Matching a band gap within crystals of space group P-43m

Among 9 crystals of space group P-43m, one with a band gap of 4.2 eV (tolerance 0.1 eV) is wanted. Candidates are calculated singly with r2SCAN in VASP 6.6.1.

Previous calculations provide the mean nearest-neighbour distance of every candidate, as listed below.

\begin{tabular}{lr}
\hline
candidate & mean nearest-neighbour distance (Å) \\
\hline
Mg4Se3S & 2.5074 \\
AlIn3As4 & 2.5397 \\
Ag4Br3Cl & 2.6367 \\
GaB3N4 & 1.6513 \\
Y4Pt4GeSn3 & 2.8341 \\
TaCu3S4 & 2.3253 \\
ScAl3N4 & 1.9330 \\
Al4As3N & 2.1649 \\
HfTi3Se8 & 2.6252 \\
\hline
\end{tabular}

In earlier results for crystals of space group P-43m, the band gap is mostly smaller where the mean nearest-neighbour distance is larger. The search relies on this within these crystals.

1. The search begins with Mg4Se3S, whose band gap is 3.4 eV.
2. That is too low, so a crystal with a smaller mean nearest-neighbour distance comes next: TaCu3S4, with a mean nearest-neighbour distance of 2.3253 Å. It gives 2.1 eV.
3. This runs against the rule of thumb. The result for TaCu3S4 lies further from the target, so the mean nearest-neighbour distance does not tell the whole story. Since the value is too low, we choose ScAl3N4, whose mean nearest-neighbour distance is smaller at 1.9330 Å. The result is 3.7 eV.
4. The value falls short. GaB3N4, with a smaller mean nearest-neighbour distance of 1.6513 Å, is tried next and gives 4.2 eV.

This crystal meets the target of 4.2 eV within tolerance, so the search stops.